# Pressure as a handle on the change in volume per atom of ZrTi3Si2Ge2 (Pmm2)

The goal is to find the pressure at which the change in volume per atom for ZrTi3Si2Ge2 (Pmm2) comes to −11.71 %, within 0.40 %. I ran PBE calculations in VASP at several settings. For reference, the setup only allows runs at 4, 8, 12 and 16 GPa.

Starting at 4 GPa, the result is −3.61 %. Since the first run used an extreme setting and its value was too high, the search can only move one way from there. The next run, with 12 GPa, gave −9.35 %. A straight-line fit to the last two runs points to about 15.3 GPa. The nearest setting is 16 GPa, with a result of −11.51 %. That sits within the tolerance of the target, so no further runs are needed. Total: three runs.